Which of these 11 crystals of two elements has an elastic constant C12 of 53 GPa, within 5 GPa? I calculate the elastic constant C12 one candidate at a time, with PET-OMAD-S in UPET. Earlier calculations give the volume per atom of each candidate:

| candidate | structure | volume per atom (Å³) |
|---|---|---|
| SrCd | CsCl type | 31.209 |
| Mg3Bi2 | P-3m1 | 27.559 |
| NbTe4 | P4/mcc | 28.710 |
| Hf2Cu | I4/mmm | 18.160 |
| Ag9Au5 | P3m1 | 16.738 |
| Ga2Pt | antifluorite | 17.284 |
| NbMo4 | R-3m | 16.188 |
| Si5Sn3 | P3m1 | 24.788 |
| Nb4C5 | I4/m | 11.771 |
| VN | rock salt | 8.432 |
| TlPd3 | I4/mmm | 16.078 |

Previous results for crystals of two elements link volume per atom and elastic constant C12. Those with a larger volume per atom mostly have a lower elastic constant C12, and I choose on that basis. Starting with Nb4C5: 103 GPa. Too high. Moving to a larger volume per atom, the next choice is Hf2Cu (18.160 Å³), which yields 72 GPa. The last two results, joined by a straight line, point to a volume per atom of about 22.076 Å³. I pick Si5Sn3, at 24.788 Å³, and get 46 GPa. The search did not find the crystal. I expect its volume per atom to be between 18.160 Å³ and 24.788 Å³, given the results so far and the rule that guided the search. No untried candidate lies in that window. The nearest was Si5Sn3, at 46 GPa.